The question is which of 9 crystals that contain oxygen has a refractive index of 1.553, within 0.020. The refractive index is calculated for one candidate at a time with r2SCAN in the unnamed code. The candidates and their band gaps, as obtained in earlier calculations, are as follows:

```
candidate         band gap (eV)
SiO2 (P3_221)             6.599
ZrHfO4 (Pmmn)             4.779
Mg2Al3GaO8 (Cm)           4.849
La3NbO7 (Cmcm)            3.346
MgGa2O4 (R3m)             3.309
Lu2ScAlO6 (C2/m)          4.535
TiO2 (rutile)             2.220
ZrSnO4 (I4_1/a)           3.952
Pb2SO5 (C2/m)             3.609
```

For crystals that contain oxygen, earlier results show that the refractive index is mostly lower where the band gap is larger, so the search follows that trend. The search begins with Lu2ScAlO6, for which the refractive index is 2.038. As the result lies above the target, the search continues with SiO2, where the band gap is larger at 6.599 eV, and obtains 1.544. That does it: SiO2 gives 1.544, found in two runs.